Target: a volume per atom of 11.37 Å³ (within 0.01 Å³) for HfN (rock salt). The biaxial strain in the plane normal to [111] is varied and each setting is calculated with PBEsol in the unnamed code. The answer is limited to the computed settings, which are -1.25, -0.42, 0, +0.83 and +1.25 %.

A first calculation at 0 % yields 11.40 Å³. The last result is too high. As stretching a crystal usually gives it more volume, the next candidate is −1.25 %, whose run gives 11.25 Å³. Drawing a straight line through the last two runs puts the target near −0.25 %. The closest available setting is −0.42 %, which gives 11.35 Å³. Settings −0.42 % and 0 % are adjacent and their results enclose the target of 11.37 Å³. Neither lies within the tolerance, so the search ends without a match. The nearest result is 11.35 Å³, from −0.42 %. Interpolating linearly gives about −0.25 %.